Here the question is at what share of Si replaced by Al the mean nearest-neighbour distance of RuWSi (P-62m) comes to 2.4995 Å within 0.0020 Å, and it is answered by PBE calculations run in Quantum ESPRESSO. At 0, 33.3, 66.7 and 100 %, and at no other setting, runs could be performed.

The first run, at 66.7 %, gives 2.4693 Å.

One value that is too low does not indicate how the setting should change, so 100 % is tried next and gives 2.4991 Å.

Since this is within the tolerance, no further runs are needed, and the search is complete after two runs.